# Search over pressure for a chosen electronic permittivity of AlAs (zinc blende)

For AlAs (zinc blende), the pressure that gives an electronic permittivity of 9.21, within 0.02, is sought with PBE calculations in VASP. Only the settings 0, 1, 2 and 4 GPa are available for runs.

The first run, at 0 GPa, gives 9.54. The first run used the extreme setting and gave a value that is too high, so only settings on one side remain. The next is 1 GPa, which gives 9.44.

A straight line through the last two runs reaches the target at about 3.3 GPa. The nearest available setting, 4 GPa, gives 9.22. The result lies within tolerance, and the search is complete after three runs.